**Strain along [0001] under uniaxial stress and the uniaxial stress of CrB2 (P6/mmm)**

Calculations with rVV10 in VASP 6.6.1 are used to find the strain along [0001] under uniaxial stress at which CrB2 (P6/mmm) attains a uniaxial stress of -3.291 GPa, to within 0.300 GPa. Calculations are available only at the settings -1, -0.5, +0.5 and +1 %.

The search begins at -0.5 %, where the result is -1.620 GPa. It is known that more stretching needs more tensile stress. As the result so far is too high, the search moves to -1 %, where the value is -3.260 GPa. With the result inside the tolerance, the search is complete after two runs.